We want the biaxial strain in the (0001) plane at which SiO2 (P3_121) has a strain normal to the plane of 0.161 %, within 0.030 %. To find it, runs are made with rigid-ion Morse in LAMMPS. Runs are possible at -1.5, -0.75, +0.75 and +1.5 % and at no other settings.

We begin at −1.5 %, which gives 0.341 %. So far the result is too high. Given that a crystal that is stretched in a plane usually gets thinner across it, the setting on the side indicated is −0.75 %, and it yields 0.154 %. This meets the target. The setting sought is −0.75 %, where the value is 0.154 %, and two runs were needed to find it.